Among 16 crystals that contain zinc, we search for one whose band gap equals 4.48 eV to within 0.10 eV. Each candidate is calculated in turn with HSE03 in VASP 6.6.1. The crystal structures entering these calculations had been relaxed with PBEsol in a prior step.

Each candidate's mean atomic mass, known beforehand, appears in the table below.

| candidate | structure | mean atomic mass (u) |
|---|---|---|
| Cu2ZnSnSe4 | I-42m | 78.38 |
| Zn2CdHgP2BrCl | Cm | 77.63 |
| ZnCdO2 | P3m1 | 52.45 |
| Zn4Cd2Hg2P4BrCl3 | Fmm2 | 74.85 |
| Zn2SeS | P-4m2 | 60.45 |
| ZnCdP4 | F222 | 50.28 |
| Zn4TeSe2S | Pmm2 | 72.39 |
| ZnCdTeSe | R3m | 96.09 |
| Mg5ZnO6 | P31m | 23.57 |
| K4ZnAsP | R3m | 46.81 |
| ZnCd2Se3 | P3m1 | 87.85 |
| HfZn | CsCl type | 121.94 |
| MgZn3O4 | P3m1 | 35.56 |
| CdZnS2 | R3m | 60.48 |
| Zn3As2 | Pn-3m | 69.20 |
| Zn3Cd2S5 | R3m | 58.13 |

For crystals that contain zinc, earlier results indicate that the band gap is mostly smaller where the mean atomic mass is higher. This relation helps in choosing which candidate to try.

The first candidate is ZnCdTeSe, and its band gap comes out as 1.51 eV.

Being below the target, this result leads us to MgZn3O4, which has a lower mean atomic mass of 35.56 u. The calculation returns 2.66 eV.

That falls short of the target, which points to a lower mean atomic mass. The next candidate is Mg5ZnO6 (23.57 u), and it yields 4.42 eV.

This crystal is therefore the one being looked for, and the search stops.